Question: at which strain along [0001] under uniaxial stress does the mean nearest-neighbour distance of GaInSb2 (R3m) come to 2.760 Å, within 0.002 Å? I answer it with SevenNet-0 calculations in SevenNet 0.13.0. The available settings are -2.4, -1.2, 0, +1.2 and +2.4 %, and nothing in between.

Starting point 0 %. Result: 2.751 Å. Current result: too low. Because stretching a crystal usually moves its atoms apart, the next setting is +1.2 %. It gives 2.759 Å. This is close enough to 2.760 Å. The search ends after two runs.